**Finding a crystal with the required effective electron mass among crystals that contain oxygen**

Problem: which of the 11 crystals that contain oxygen has an effective electron mass of 0.711 mₑ, to within 0.060 mₑ? The effective electron mass is calculated with WC in SIESTA, one candidate at a time. Before these calculations, the structures were relaxed with PBE.

For reference, earlier calculations provide the minimum direct gap of every candidate:

\begin{tabular}{lr}
\hline
candidate & minimum direct gap (eV) \\
\hline
LuScGa2O6 (P-3m1) & 2.6 \\
BiVO4 (I4\_1/a) & 2.2 \\
ZnSnO3 (C2/m) & 1.6 \\
BaTiO3 (C222\_1) & 2.1 \\
LaLuAl2O6 (R32) & 4.8 \\
SiGeSnO6 (P2) & 2.6 \\
Ba2ZrSnO6 (P4/mmm) & 2.9 \\
HfTiPb2O6 (P4/mmm) & 1.7 \\
LuIn3O6 (R3) & 1.7 \\
Zr2HfSiO8 (I-4) & 4.0 \\
Zn2Ga2CdGeO8 (Cm) & 0.6 \\
\hline
\end{tabular}

We are guided by earlier results for crystals that contain oxygen: where the minimum direct gap is larger, the effective electron mass is mostly larger as well.

1. Starting with BiVO4, the calculated effective electron mass is 1.092 mₑ.
2. The result is too high, so a crystal with a smaller minimum direct gap comes next: ZnSnO3, with a minimum direct gap of 1.6 eV. It gives 0.247 mₑ.
3. The value is too low. Moving to a larger minimum direct gap, BaTiO3 (2.1 eV) gives 0.804 mₑ.
4. Too high. We therefore take HfTiPb2O6, whose minimum direct gap is smaller (1.7 eV), and obtain 0.750 mₑ.

This crystal therefore meets the requirement, which ends the search.